**Finding the biaxial strain in the (100) plane at which ZnCdSi2As4 (I-4) reaches a target minimum direct gap**

The minimum direct gap of ZnCdSi2As4 (I-4) depends on the biaxial strain in the (100) plane. Using PBEsol in VASP 6.6.1, we search for the setting that brings it to 0.866 eV, within 0.010 eV. Each run must use one of the following settings: -1, 0, +1 and +2 %.

We begin at +1 % and obtain 0.762 eV.

This lies below the target. A second run at +2 % is needed to establish the direction, and it gives 0.617 eV.

A straight line through the last two runs reaches the target at about +0.3 %. The nearest available setting is 0 %, which gives 0.817 eV.

The result approached the target but did not reach it. The next run, at -1 %, gives 0.861 eV.

The result falls within the tolerance, and the search stops after four runs.

The table below lists all runs described above, in the order in which they were carried out.

| strain (%) | minimum direct gap (eV) |
|---|---|
| 1 | 0.762 |
| 2 | 0.617 |
| 0 | 0.817 |
| -1 | 0.861 |